This search concerns In2Se3 (P6_1) and its change in volume per atom. The target is -1.632 %, with a tolerance of 0.200 %. The setting to vary is the pressure, and the runs use LDA in VASP. Runs can be carried out at 0.5, 1, 1.5 and 2 GPa and at no other settings.

The search starts at 1 GPa. The result is -3.347 %. This value is too low. One run does not show which way to go. A second run is therefore made at 1.5 GPa. It gives -4.745 %. A linear estimate from the last two runs puts the target near 0.39 GPa. The closest setting that can be used is 0.5 GPa. The run there gives -1.741 %. This value is close enough to -1.632 %. The search ends after three runs.